Selection from crystals of space group P1 that contain oxygen by minimum optical phonon frequency

A crystal with a minimum optical phonon frequency of 105.2 cm⁻¹, within 2.0 cm⁻¹, was sought among 13 crystals of space group P1 that contain oxygen. The minimum optical phonon frequency was calculated for one candidate after another with MACE-MPA-0 in MACE.

Listed below is the bulk modulus of each candidate, taken from earlier calculations.

| candidate | bulk modulus (GPa) |
|---|---|
| Na7AgB4O10 | 50.05 |
| AlInSiGeO7 | 151.99 |
| YInSiGeO7 | 126.25 |
| NaLiLa2Hf4O12 | 145.24 |
| KNa7B4O10 | 45.88 |
| Li2In2SiGe3O12 | 90.38 |
| Li2Sc2SiGe3O12 | 101.40 |
| ScInSiSnO7 | 105.35 |
| Si3GeP4SeO | 44.83 |
| ZrHf3O8 | 202.60 |
| Si3SnO8 | 31.26 |
| Li2Ga2SiGe3O12 | 99.18 |
| Si2GePbN4O2 | 79.90 |

In the search, use was made of earlier results for crystals of space group P1 that contain oxygen, which show that a higher minimum optical phonon frequency is mostly found together with a higher bulk modulus.

1. A value of 66.9 cm⁻¹ was obtained for NaLiLa2Hf4O12, the first candidate.
2. Too low a result was obtained, and the next candidate, ZrHf3O8, was picked for its higher bulk modulus of 202.60 GPa. Its result is 109.8 cm⁻¹.
3. To bring the result down, AlInSiGeO7 was taken next, as its bulk modulus of 151.99 GPa is lower. It gave 109.4 cm⁻¹.

No crystal meeting the criteria was identified in three runs. A bulk modulus in the range 145.24 GPa to 151.99 GPa is indicated by the results and by the rule used for the search, but no candidate that has not yet been tried lies in that range. The best result, 109.4 cm⁻¹, was obtained for AlInSiGeO7.